The goal is to find the strain along [001] under uniaxial stress at which the volume per atom of Co2PdPt (Cmmm) comes to 12.95 Å³, give or take 0.01 Å³. The tool for this is EAM, run in LAMMPS. Runs were possible at a fixed set of values, namely -2, -1, 0, +1 and +2 %.

A first run at +2 % returns 13.00 Å³. So far the value is too high. Physics tells us that stretching a crystal usually gives it more volume. That points the search toward 0 %. The run there gives 12.95 Å³. It lies within the tolerance of the target. No further run is needed.